Calculations with LAK in VASP are used to search 15 crystals that contain germanium for an effective hole mass of 0.732 mₑ, within 0.070 mₑ. One candidate is calculated at a time. The crystal structures used here had previously been relaxed with PBE. The following table summarises the minimum direct gap of the candidates, taken from earlier calculations.

| candidate | structure | minimum direct gap (eV) |
|---|---|---|
| HfGeSn2N4 | Cm | 2.039 |
| HfSi2GeO8 | I-4m2 | 2.118 |
| GeSnO4 | Pmn2_1 | 1.603 |
| Si3Ge3N8 | R-3m | 2.619 |
| HfSi2GeN4O2 | P1 | 4.115 |
| ZrGeO4 | P2_1/c | 3.160 |
| Ge3Pb2C5 | C2 | 1.358 |
| GeSnO4 | P2_1/c | 1.750 |
| HfGeO4 | Pnc2 | 3.902 |
| GeSnN2 | P2_1/c | 1.959 |
| Si5GeC6 | P31m | 3.229 |
| La3Ge2N3O4 | I-4m2 | 1.587 |
| TiGeO4 | P2_1/c | 2.100 |
| SiGeO4 | P2_1/c | 3.733 |
| Ge2Sn2Te3Se | Cm | 0.589 |

For crystals that contain germanium, earlier results indicate that the effective hole mass is mostly larger where the minimum direct gap is larger. This trend is used to select the next candidate. The first candidate is HfSi2GeN4O2, whose effective hole mass comes out as 2.660 mₑ. To lower the result, the next crystal has a smaller minimum direct gap: Ge3Pb2C5, at 1.358 eV. Its calculation gives 0.274 mₑ. A straight line through the last two results puts the target at a minimum direct gap of about 1.887 eV. Of the remaining candidates, GeSnN2 comes nearest (1.959 eV), and it gives 0.703 mₑ. This crystal matches the target of 0.732 mₑ within the tolerance. The search ends after three runs.